Protocol: setting the surface energy of Al2InN3 (P3m1) through the thickness of a film with (11-20) faces

The aim of this experiment is to find the thickness of a film with (11-20) faces at which Al2InN3 (P3m1) has a surface energy of 1.932 J/m², with a tolerance of 0.004 J/m². The runs use PET-OMat-S+D3(BJ) in UPET 0.3.1. We can perform runs at 4.9, 6.5, 8.1 and 9.8 Å, but at no other settings.

Starting at 9.8 Å, the result is 1.895 J/m². The starting setting was the most extreme one available, and the value it produced was too low. It follows that the answer must lie among the settings on one side only. The next step therefore takes 8.1 Å, with the result 1.931 J/m². At 8.1 Å, with 1.931 J/m², the target is met, after two runs in total.